This search concerns Al4AsP3 (Amm2). We want the biaxial strain in the (001) plane at which its mean nearest-neighbour distance is 2.385 Å, within 0.001 Å. All runs use PW91 in ABINIT 10.8.3. Only the settings -3.6, -2.4, -1.2 and 0 % can be used for the runs.

The first run is at -2.4 %. It gives 2.375 Å. The current value is too low. Because stretching a crystal usually moves its atoms apart, the next setting is -1.2 %. This run gives 2.385 Å. This is close enough to 2.385 Å. We stop after two runs.